Which of the indium-doped crystals has the wanted substitution energy

The aim is to find, among 11 indium-doped crystals, one whose substitution energy is 1.037 eV within 0.090 eV. Candidates are done one at a time, with SevenNet-l3i5 in SevenNet 0.13.0. The distance to the site's neighbours of each candidate is known from earlier calculations. The table lists it.

```
candidate  crystal structure                      defect  mean distance to neighbours (Å)
Al4AsP3                  R3m  In-doped, cell of 32 atoms                            2.543
Ni2AuSn               P4/mmm  In-doped, cell of 32 atoms                            2.800
AlBN2                  P-4m2  In-doped, cell of 32 atoms                            2.050
Nb3W                   Fm-3m  In-doped, cell of 32 atoms                            2.914
Nb3Ga                  Pm-3n  In-doped, cell of 32 atoms                            2.969
Hf2Al3Cu                R-3m  In-doped, cell of 24 atoms                            2.672
SiGe11                  P3m1  In-doped, cell of 48 atoms                            2.643
RuSi               CsCl type  In-doped, cell of 32 atoms                            2.660
Ga3SbAs2               I-4m2  In-doped, cell of 30 atoms                            2.672
GaCo               CsCl type  In-doped, cell of 32 atoms                            2.593
Li2CdPb              Heusler  In-doped, cell of 32 atoms                            2.991
```

Earlier results for indium-doped crystals show that a larger distance to the site's neighbours mostly goes with a lower substitution energy. This guides the choice among the candidates.

1. The first calculation, for In-doped Nb3W, gives 0.928 eV.
2. The result is below the target, so a crystal with a smaller distance to the site's neighbours comes next. This is In-doped Ni2AuSn, with 2.800 Å. Its result is -0.081 eV.
3. This is a step away from the target, contrary to the rule of thumb. The distance to the site's neighbours of In-doped Ni2AuSn did not predict it well. The search continues. With the value too low, the next choice is In-doped GaCo, whose distance to the site's neighbours of 2.593 Å is smaller. The calculation gives 1.100 eV.

This is the crystal that was sought. The search ends.